At which biaxial strain in the (100) plane does the density of BaCaZrHfO6 (I-4) come to 6.59 g/cm³, within 0.01 g/cm³? We answered this with PBEsol calculations in VASP 6.6.1. Only -1, -0.5, 0, +0.5 and +1 % are available as settings for the runs.

A first calculation at 0 % yields 6.63 g/cm³. It is known that stretching a crystal usually lowers its density. The result so far was too high, so the next setting was +1 %. This gave 6.55 g/cm³.

A straight line through the last two runs points to about +0.50 %. The run at +0.5 %, the nearest setting, gives 6.59 g/cm³. The result is close enough to 6.59 g/cm³, so no further runs were needed.